**Matching a wanted mean nearest-neighbour distance for NaI (rock salt) by adjusting the strain along [111] under uniaxial stress**

The task is to find the strain along [111] under uniaxial stress that puts the mean nearest-neighbour distance of NaI (rock salt) at 3.1918 Å, with a tolerance of 0.0009 Å. We calculate with PBEsol, using Quantum ESPRESSO 7.5. The available settings are -4.5, -3, -1.5 and 0 %. There are no runs at any other setting.

The first run is at 0 % and gives 3.1987 Å. The value so far is too high. Since stretching a crystal usually moves its atoms apart, the next setting to try is −3 %, on the side that this points to. It gives 3.1891 Å. A straight line through the last two runs reaches the target at about −2.2 %. The nearest available setting is −1.5 %, which gives 3.1935 Å. −3 % and −1.5 % are neighbouring settings, and the target of 3.1918 Å lies between their results. Neither result is within the tolerance, so no setting qualifies. The closest is −1.5 %, at 3.1935 Å. A straight line between the two results reaches 3.1918 Å at about −2.1 %.